The aim was to identify, among 8 crystals that contain carbon, a crystal whose minimum direct gap equals 4.14 eV to within 0.08 eV. Calculations at the PBE level were run with the unnamed plane-wave code for one candidate at a time. The mean atomic mass was available for every candidate in advance and is tabulated below.

| candidate | structure | mean atomic mass (u) |
|---|---|---|
| SiC | Pm-3n | 20.0 |
| SiC | P6_3mc | 20.0 |
| SiC | zinc blende | 20.0 |
| SiC | Pnma | 20.0 |
| SiC | P6_422 | 20.0 |
| K2PtC2 | P-3m1 | 59.5 |
| Be2C | Fm-3m | 10.0 |
| SiC | wurtzite | 20.0 |

Since, for crystals that contain carbon, a higher mean atomic mass has mostly been accompanied by a smaller minimum direct gap in earlier results, candidates are chosen with this in view.

For SiC (P6_422), calculated first, the result was 3.00 eV.

A result below the target was obtained, so Be2C was selected, having a lower mean atomic mass of 10.0 u. The calculation gave 4.14 eV.

The target of 4.14 eV is thus met within the tolerance, and the search is concluded after two runs.